The task is to find the biaxial strain in the (010) plane at which Ni3Ag2PdSn2 (Pm) has a density of 9.554 g/cm³, to within 0.010 g/cm³. I use revPBE in SIESTA 5.4.2 for the runs. In this workflow I am limited to the settings -0.75, 0, +0.75 and +1.5 %.

The run at +0.75 % comes first and gives 9.420 g/cm³. The value so far is too low. Since stretching a crystal usually lowers its density, I moved to -0.75 %, which gave 9.558 g/cm³. That is within the tolerance, so the search stops here.